### Identifying which of the crystals that contain beryllium meets a set minimum direct gap

Calculations with r2SCAN in VASP were run on one candidate at a time to find which of 13 crystals that contain beryllium had a minimum direct gap of 3.584 eV, within 0.300 eV.

Earlier calculations had already given volume per atom for every candidate. These values are listed below.

| candidate | structure | volume per atom (Å³) |
|---|---|---|
| Ba2BeN2 | I4/mmm | 20.42 |
| Y2BeP2S | P-6m2 | 25.05 |
| MgBeSe2 | R-3m | 17.57 |
| BeO | rock salt | 5.95 |
| Be4TeSe3 | P-43m | 18.57 |
| CsBe2BO3F2 | R32 | 13.62 |
| BeCd3TeSe3 | P3m1 | 27.34 |
| ZnBe2Cl6 | C222 | 28.05 |
| MgBe2N2 | P-3m1 | 7.58 |
| BeS | rock salt | 12.43 |
| BeSiAs2 | I-42d | 18.97 |
| BeSe | rock salt | 14.86 |
| BeO | wurtzite | 6.88 |

The choice was guided by earlier results for crystals that contain beryllium: in most of them, a larger volume per atom came with a smaller minimum direct gap.

1. For the first candidate, BeCd3TeSe3, the calculated minimum direct gap was 1.296 eV.
2. To bring the value up toward the target, Ba2BeN2 was taken next for its smaller volume per atom of 20.42 Å³. The result was 1.133 eV.
3. The result for Ba2BeN2 did not follow the rule of thumb and moved away from the target. Volume per atom was evidently not all that mattered, and further candidates were calculated. Since the last result fell short of the target, CsBe2BO3F2 was tried next, as its volume per atom of 13.62 Å³ was smaller. It gave 6.702 eV.
4. The last two results, joined by a straight line, suggested a volume per atom of about 17.43 Å³. The next run was therefore for MgBeSe2, at 17.57 Å³, and gave 1.930 eV.
5. A straight line through the last two results put the target at a volume per atom of about 16.20 Å³. Of the remaining candidates, BeSe came nearest, with 14.86 Å³, and it gave 3.593 eV.

Its result lay close enough to the target of 3.584 eV, so this was the crystal that was looked for.